Calculations with PBEsol in VASP 6.6.1 were used to find at which share of Sb replaced by P the lattice parameter a of ZnSnSb2 (I-42d) came to 8.00 Å, within 0.02 Å. Only 0, 25, 50, 87.5 and 100 % were available as settings for the runs.

The search began at 87.5 %, which gave 8.07 Å.

The value was above the target. With only one run the direction was unknown, so a second run followed at 50 %, giving 8.43 Å.

A straight line through the last two runs reached the target at about 95 %. The nearest available setting was 100 %, which gave 7.95 Å.

Between the adjacent settings 87.5 % and 100 %, the result passed through 8.00 Å without either value landing within the tolerance. The recorded best was 100 %, with 7.95 Å. On a straight line between the two results, the target would be reached at about 95 %.